The target is a Debye temperature of 345.1 K, within 9.0 K, among 9 crystals that contain sulfur. Calculations with PBEsol in the unnamed plane-wave code were done for one candidate at a time.

For each candidate, the known mean atomic mass is shown in the table below.

| candidate | structure | mean atomic mass (u) |
|---|---|---|
| Ba2AlOsS6 | Fm-3m | 68.4 |
| Li2BeSnS4 | I-4 | 33.7 |
| ScAgS2 | P3m1 | 54.2 |
| LiIn2AgS4 | I-4 | 59.1 |
| Mn2ZnS3 | Immm | 45.2 |
| Al2GaInS6 | R3 | 43.1 |
| CdHg2S3 | Imm2 | 101.6 |
| Cd3HgSe3S | R3m | 100.8 |
| Sc3Sb2S | P-3m1 | 68.4 |

For crystals that contain sulfur, earlier results suggest that a higher mean atomic mass usually goes with a lower Debye temperature. This trend helped to decide which candidate to try next. The calculation for Cd3HgSe3S, the first candidate, gives 177.0 K. The result falls short of the target, so ScAgS2 was chosen for its lower mean atomic mass (54.2 u). It gives 271.6 K. Since the result is too low, I moved to Li2BeSnS4, whose mean atomic mass is lower at 33.7 u, and this gives 339.6 K. This is within the tolerance, so this crystal is the one that was being looked for.